We look for the pressure that brings the Drude plasma energy of MgAg (CsCl type) to 8.690 eV, with a tolerance of 0.020 eV, using PBEsol calculations in VASP 6.6.1. The set of available settings is limited to 0, 5, 10 and 15 GPa.

A first run at 0 GPa yields 8.510 eV. At the extreme setting the value is too low. With no setting further out to try, the search has to continue on the opposite side, and 10 GPa is the next candidate. Its result is 8.819 eV.

A linear estimate from the last two runs puts the target at about 5.8 GPa. The nearest setting we can use is 5 GPa, giving 8.680 eV. The target of 8.690 eV is met within the tolerance, and the search ends here.